Which biaxial strain in the (110) plane gives TiPtGe (half-Heusler) an in-plane stress of -11.67 GPa, within 1.00 GPa? Runs with SCAN+rVV10 in VASP settle this. Calculations can only be run at the following settings: -3, -1.5, +1.5 and +3 %.

We start at -1.5 % and obtain -4.84 GPa. The value so far is too high. Since more stretching needs more tensile stress, the next setting to try is -3 %, which gives -11.20 GPa. The result agrees with the target of -11.67 GPa within the tolerance, so no further runs are needed.